This search finds the share of Ge replaced by C that brings the density of Si3Ge3N8 (Pm) to 4.044 g/cm³, with a tolerance of 0.050 g/cm³. All runs were done with r2SCAN in VASP 6.6.1. Only the settings 0, 33.3, 66.7 and 100 % can be used here, so any value in between has to be judged from these runs.

A first calculation at 66.7 % returns 3.754 g/cm³. Too low. One run is not enough to know which way to go, so the next run is at 0 %. It gives 4.328 g/cm³. The last two runs suggest, by a straight line, a setting of about 33 %. At 33.3 %, the closest available, the result is 4.070 g/cm³. This falls inside the tolerance, so no further runs are needed. In total the search took three runs.